The lattice parameter a of Pt (fcc) as a function of pressure

This section follows a search for the pressure at which the lattice parameter a of Pt (fcc) equals 3.8960 Å within 0.0040 Å, using r2SCAN in the unnamed code. It is worth keeping in mind that the runs are limited to a fixed set of settings, namely 0, 5, 10 and 20 GPa.

The search begins at 0 GPa, where the value is 3.9393 Å. Our current result is too high. We know from physics that pressure usually shortens the lattice parameters. This points to 5 GPa as the next setting, and the calculation gives 3.9164 Å.

From a straight line through the two latest points, the target should lie near 9.5 GPa. The closest setting available, 10 GPa, yields 3.8956 Å. This is within the tolerance of the target, so the search ends here.